Finding the pressure that gives Y3AlO6 (R3) a chosen change in volume per atom

Using PBEsol in VASP 6.6.1, I searched for the pressure at which Y3AlO6 (R3) has a change in volume per atom of −4.0 %, with a tolerance of 0.3 %. The calculations were limited to the settings 3, 6, 9 and 12 GPa. Any answer therefore refers to one of these values rather than to a point in between.

I started at 12 GPa, which gives −7.2 %. The first run used the setting at one end of the available range, and the value it gave was too low. This meant that only the settings on one side of it were left to try, so the next run used 6 GPa, which gave −3.8 %. The result is within the tolerance of the target, so the search finished after two runs.